Calculations with r2SCAN in the unnamed plane-wave code are used to find the pressure at which Al3In2As3P2 (R3m) attains a band gap of 1.11 eV, to within 0.02 eV. Calculations are available only at the settings 0, 2, 4 and 8 GPa.

Starting at 0 GPa, the calculation returns 1.28 eV. The value from the first run, made at the end of the available range, is too high. The search accordingly moves to the settings that remain on one side, beginning with 4 GPa, which gives 1.11 eV. This value lies within the tolerance of the target, so the search stops here.